Searching crystals that contain antimony for a target minimum direct gap

Using SCAN in GPAW 26.7.0, we calculate the minimum direct gap of 9 crystals that contain antimony one by one until one reaches 1.145 eV, within 0.030 eV. All structures were first relaxed with PBE. Only then were the listed properties calculated, with a different method. The table below lists each candidate with its mean atomic mass, which is known in advance.

| candidate | structure | mean atomic mass (u) |
|---|---|---|
| AlInSbAs | Pmm2 | 85 |
| Al2GaSb3 | P3m1 | 81 |
| Al8SbP7 | Cm | 35 |
| AlGa2SbP2 | I-4m2 | 58 |
| Al4SbAsP2 | Cm | 46 |
| TaAg2SbO6 | R-3 | 61 |
| Al3SbAsP | P3m1 | 51 |
| Al2GaSb2As | Pm | 74 |
| AlGa2SbAs2 | I-4m2 | 73 |

Earlier data on crystals that contain antimony show a tendency that helps here. Those with a higher mean atomic mass mostly have a smaller minimum direct gap, and the next candidate is chosen accordingly.

The first calculation, for AlGa2SbAs2, gives a minimum direct gap of 0.329 eV. That is too low, so the next candidate has a lower mean atomic mass: Al3SbAsP, with 51 u. It gives 0.971 eV. A linear estimate through the last two results gives a mean atomic mass of about 45 u. Next is Al4SbAsP2, with 46 u, the closest among the remaining candidates. The result is 1.164 eV. That is within the tolerance of the target, and this crystal is the one we wanted.